Calculations with MACE-MPA-0+D3(BJ) in MACE 0.3.16 are used to locate the pressure at which the density of MgSnO2 (P4mm) equals 4.77 g/cm³ to within 0.02 g/cm³. Runs are available only at 0, 2, 4 and 6 GPa.

The first run, at 0 GPa, gives 4.32 g/cm³. The current value is too low, and pressure raises the density. This points to 2 GPa as the next setting. It gives 4.47 g/cm³. The last two results, joined by a straight line, point to about 6.0 GPa. We run the nearest available setting, 6 GPa, and obtain 4.76 g/cm³. This is within the tolerance, and the search ends.